# Determination of the share of Cd replaced by Zn required for a target mean nearest-neighbour distance in CdTe (zinc blende)

The mean nearest-neighbour distance of CdTe (zinc blende) was calculated with LAMMPS at the bond-order level for several values of the share of Cd replaced by Zn, until a value of 2.741 Å was reached within 0.020 Å. Only the settings 0, 25, 50, 75 and 100 % could be sampled in the calculations.

A value of 2.675 Å resulted from the initial run at 50 %.

The value was too low. To establish the direction of the change, a further run was carried out at 100 %, which gave 2.611 Å.

As the last step had been taken in the wrong direction, the setting was changed to 25 % on the opposite side, where 2.705 Å was obtained.

Since the previous change was insufficient though correct in direction, the next run was made further on, at 0 %, yielding 2.808 Å.

The search ends without a suitable setting. The target of 2.741 Å lies between the results for the neighbouring settings 0 % and 25 %, but neither of them is within the tolerance. The closest result, 2.705 Å, is obtained with 25 %. Linear interpolation between the two results places the target at approximately 16 %.